# Search over share of In replaced by Al for a given lattice parameter b of In2O3 (Pbcn)

For In2O3 (Pbcn), we look for the share of In replaced by Al at which the lattice parameter b equals 5.0646 Å within a tolerance of 0.0300 Å. The answer is found by running PBE calculations in VASP at several settings. The settings available for runs are 0, 37.5, 62.5, 75 and 100 %, and each run uses exactly one of them.

The initial run is made at 100 % and gives 4.8468 Å.

The search began at one end of the settings, where the result turned out too low. Only one direction was left open after that, and the following run, at 75 %, gave 5.0028 Å.

A straight line through the last two runs reaches the target at about 65 %. The nearest available setting is 62.5 %, and the run there gives 5.0656 Å.

This meets the target of 5.0646 Å within the tolerance, and the search stopped after three runs in total.

The runs described above are summarised in the table that follows, listed in the order in which they were run.

\begin{tabular}{lr}
\hline
share replaced (\%) & b (Å) \\
\hline
100 & 4.8468 \\
75 & 5.0028 \\
62.5 & 5.0656 \\
\hline
\end{tabular}